## Finding the biaxial strain in the (010) plane that gives V3B4 (Immm) a chosen density

The aim is a density of 5.585 g/cm³ for V3B4 (Immm), within 0.020 g/cm³, and the setting to vary is the biaxial strain in the (010) plane. Each run is an r2SCAN calculation in VASP 6.6.1. The runs I have available cover -2, -1, 0, +1 and +2 % and nothing in between.

Starting at 0 %, I find 5.500 g/cm³. So far the result is too low, and I know that stretching a crystal usually lowers its density. That points me to −1 %. It gives 5.580 g/cm³. This is near enough to 5.585 g/cm³, and the search is finished.